Calculations with PBEsol in Quantum ESPRESSO were made for one candidate after another, to find among 11 crystals of space group C2/c one with a band gap of 3.01 eV within 0.20 eV.

Each candidate was listed with its mean atomic mass, which was known beforehand.

```
candidate,mean atomic mass (u)
CaNiCl5,39
CaSn2O5,45
ZnSe2O5,38
AlInSe2,75
LiInSi2O6,27
NaGaSi2O6,24
FeAs4,71
FeCo3,58
InCuW2O8,56
LiAuO2,59
LaScHf2O7,59
```

Since earlier results for crystals of space group C2/c had mostly paired a higher mean atomic mass with a smaller band gap, this relation was used to pick the next candidate.

First, FeCo3 was calculated, giving 0.00 eV. Since the value was below the target, the search moved to a lower mean atomic mass with LiInSi2O6, at 27 u, which gave 3.78 eV. A straight line through the last two results put the target at a mean atomic mass of about 33 u. Of the remaining candidates, ZnSe2O5 (38 u) came nearest and gave 3.03 eV. The result matched the target of 3.01 eV within the tolerance, so this crystal was the one sought.